Which biaxial strain in the (010) plane gives PtRuSiGe (P2_1) a volume per atom of 14.551 Å³, to within 0.020 Å³? This is determined by calculations with PET-OMat-S in UPET 0.3.1. The choice of setting is restricted to -1.5, 0, +1.5 and +3 %.

A first calculation at 0 % yields 14.381 Å³. The result so far is too low, and stretching a crystal usually gives it more volume. This points to +1.5 %. Result: 14.553 Å³. This is within the tolerance, and the search ends after two runs. By interpolation, the setting for exactly 14.551 Å³ is about +1.48 %.